**Finding the strain along [100] under uniaxial stress that gives HfTi3CN (Amm2) a chosen density**

For HfTi3CN (Amm2), we search for the strain along [100] under uniaxial stress at which the density equals 7.298 g/cm³ within 0.006 g/cm³. All runs use PET-OMAD-S in UPET. Runs are possible at -3, -2, -1 and 0 %, and at no other setting.

The first run, at -2 %, gives 7.388 g/cm³. We know that stretching a crystal usually lowers its density. With the current value too high, this points to 0 %, which yields 7.301 g/cm³. That is close enough to the target 7.298 g/cm³, and the search ends. It takes two runs in total.